Finding the pressure that gives RuO2 (rutile) a chosen lattice parameter a

This search looks for the pressure that gives RuO2 (rutile) a lattice parameter a of 4.4445 Å ± 0.0020 Å. The runs are made with PET-MAD-S 1.6 in UPET. Runs are possible only at 0, 1.5, 3 and 4.5 GPa.

The search starts at 0 GPa. The result is 4.4776 Å. So far the value is too high. It is known that pressure usually shortens the lattice parameters. This points to 3 GPa as the next setting. The result is 4.4559 Å. The linear estimate from the last two runs is about 4.6 GPa. The next run uses the nearest available setting, 4.5 GPa, and gives 4.4456 Å. This is within the tolerance of the target. The search ends with three runs in total.